A computational search of point defects in crystals that contain tellurium for a specified defect formation energy

We search 8 point defects in crystals that contain tellurium for one with a defect formation energy of 2.3 eV to within 0.1 eV, computing each candidate in turn with WC in SIESTA. Previous calculations provide the following values of maximum shift of a host atom for the candidates:

| candidate | crystal structure | defect | max. shift of a host atom (Å) |
|---|---|---|---|
| Mg2ZnCdTe4 | Cm | Te vacancy (next to 1 Cd, 2 Mg and 1 Zn), cell of 31 atoms | 1.3 |
| BiSb3Te3S3 | – | S-on-Te antisite (site 1 of 3), sheet, cell of 20 atoms | 0.1 |
| Zn5TeC2 | P-62m | C vacancy, −2% biaxial strain in the (0001) plane, cell of 23 atoms | 0.4 |
| Cd6Te3Se2S | P3m1 | Se-on-Te antisite (site 3 of 3), cell of 36 atoms | 0.1 |
| CdCu2SnTe4 | I-42m | Cd vacancy, cell of 31 atoms | 0.3 |
| MgCdTe2 | P3m1 | Cd-on-Mg antisite, cell of 36 atoms | 0.0 |
| KNaTe | Pnma | K interstitial, cell of 25 atoms | 0.8 |
| TlBiTeSe | R3m | Te-on-Se antisite, cell of 28 atoms | 0.2 |

Earlier results for point defects in crystals that contain tellurium show that a larger maximum shift of a host atom mostly goes with a higher defect formation energy, which guides the choice of candidates. Starting with the C vacancy in Zn5TeC2, we obtain a defect formation energy of 0.5 eV. This is too low, so a crystal with a larger maximum shift of a host atom follows: the Te vacancy in Mg2ZnCdTe4, with 1.3 Å. It gives 3.1 eV. Too high: the next candidate needs a smaller maximum shift of a host atom. The K interstitial in KNaTe, at 0.8 Å, yields 1.9 eV. No remaining candidate has a maximum shift of a host atom in the expected range of 0.8 Å to 1.3 Å, a range that follows from the results and the search rule together. The search therefore stops after three runs. The closest result is 1.9 eV, for the K interstitial in KNaTe.